Which of 14 point defects in crystals that contain barium has a substitution energy of 1.677 eV, within 0.200 eV? The substitution energy is calculated with PET-OMat-S in UPET, one candidate at a time. The table below gives the change in volume per atom of every candidate, taken from earlier calculations.

<table>
<tr><th>candidate</th><th>crystal structure</th><th>defect</th><th>change in volume (%)</th></tr>
<tr><td>Ba3Zr2HfO9</td><td>P4/mmm</td><td>K-doped, cell of 30 atoms</td><td>-0.394</td></tr>
<tr><td>BaPtSi3</td><td>I4mm</td><td>Ag-doped, cell of 25 atoms</td><td>1.375</td></tr>
<tr><td>BaPd2As2</td><td>I4/mmm</td><td>Y-doped, cell of 25 atoms</td><td>-2.057</td></tr>
<tr><td>BaSrTi2O6</td><td>Amm2</td><td>In-doped, cell of 30 atoms</td><td>3.042</td></tr>
<tr><td>Ba2In2O5</td><td>Ima2</td><td>Pb-doped, cell of 36 atoms</td><td>1.648</td></tr>
<tr><td>BaCaSi4</td><td>P2/m</td><td>Y-doped, cell of 24 atoms</td><td>-3.513</td></tr>
<tr><td>BaMg2Bi2</td><td>P-3m1</td><td>La-doped, cell of 30 atoms</td><td>-1.758</td></tr>
<tr><td>BaSrAlGa3</td><td>P3m1</td><td>Na-doped, cell of 24 atoms</td><td>-0.975</td></tr>
<tr><td>BaSn2PbO6</td><td>I-42m</td><td>Ta-doped, cell of 30 atoms</td><td>0.229</td></tr>
<tr><td>BaCaAl8</td><td>Cmmm</td><td>Cs-doped, cell of 40 atoms</td><td>0.613</td></tr>
<tr><td>BaMn2As2</td><td>I4/mmm</td><td>Sr-doped, cell of 25 atoms</td><td>-1.068</td></tr>
<tr><td>Ba2CaIrO6</td><td>Fm-3m</td><td>Sb-doped, cell of 40 atoms</td><td>0.916</td></tr>
<tr><td>BaZnCuAs2</td><td>I-4m2</td><td>Sr-doped, cell of 25 atoms</td><td>-1.299</td></tr>
<tr><td>Ba3LiN</td><td>P6_3/mmc</td><td>Al-doped, cell of 30 atoms</td><td>-2.753</td></tr>
</table>

Earlier results for point defects in crystals that contain barium show that those with a larger change in volume per atom mostly have a higher substitution energy. This guides the choice of candidates. The first candidate is La-doped BaMg2Bi2. Its substitution energy comes out as 0.397 eV. A candidate with a larger change in volume per atom should bring the value up. The next one is Sr-doped BaMn2As2, whose change in volume per atom is -1.068 %, and it gives 0.086 eV. The result for Sr-doped BaMn2As2 does not follow the rule of thumb, since it is further from the target. The change in volume per atom is only part of the picture, and the search goes on. Since the value falls short of the target, we turn to a crystal with a larger change in volume per atom, Ta-doped BaSn2PbO6 (0.229 %). Its result is -4.546 eV. The result for Ta-doped BaSn2PbO6 departs from the expected trend and takes the value away from the target, so the change in volume per atom cannot be all that matters. The search continues. Since the value falls short of the target, we turn to a crystal with a larger change in volume per atom, In-doped BaSrTi2O6 (3.042 %). Its result is 6.350 eV. Linear estimate from the last two results: the target should lie at a change in volume per atom near 1.836 %. The closest remaining candidate is Pb-doped Ba2In2O5, with 1.648 %. Its result is 1.721 eV. Since this value is within the tolerance of the target, the crystal is the one sought, found after five runs.